Finding the pressure at which ScTaO4 (P-4m2) reaches a chosen mean nearest-neighbour distance

For ScTaO4 (P-4m2), the question is what pressure gives a mean nearest-neighbour distance of 2.0108 Å, within 0.0004 Å. Runs at different settings were calculated in VASP 6.6.1 with PBEsol. Only a fixed set of settings is available for the runs, namely 0, 2.5, 5, 7.5 and 10 GPa.

At 10 GPa, the first calculation gives 2.0069 Å.

Because pressure usually brings the atoms closer together, and the value at this point is too low, it makes sense to move to 5 GPa. This run gave 2.0107 Å. With this value inside the tolerance, the search is finished.